**Crystals of space group P-3m1 with a prescribed minimum direct gap**

Among 11 crystals of space group P-3m1, we look for one with a minimum direct gap of 3.449 eV, to within 0.100 eV. Candidates are calculated one after another with PW91 in SIESTA. The crystal structures had been relaxed with PBE beforehand. For each candidate, the mean atomic mass is already available:

```
candidate   mean atomic mass (u)
SiGe3                       61.5
LaScAl2O6                   33.4
YScInN3                     48.5
SrCd2P2                     74.9
Ba3Zr2HfO9                  61.1
LaLuAl2O6                   46.4
V2Tl4O7                     79.3
Sr3Zr2HfO9                  51.2
Zr2HfGe3O9                  48.2
Sc2GaN3                     33.6
Ca3Zr2HfO9                  41.7
```

In earlier results for crystals of space group P-3m1, the mean atomic mass and the minimum direct gap mostly move in opposite directions: a higher mean atomic mass, a smaller minimum direct gap. This trend guides the search among the candidates.

First candidate: LaScAl2O6, with 3.854 eV. To lower the result, Ca3Zr2HfO9 is taken next, with a higher mean atomic mass of 41.7 u. It gives 3.502 eV. This crystal meets the target 3.449 eV within the tolerance, so it is the one sought. The search ends after two runs.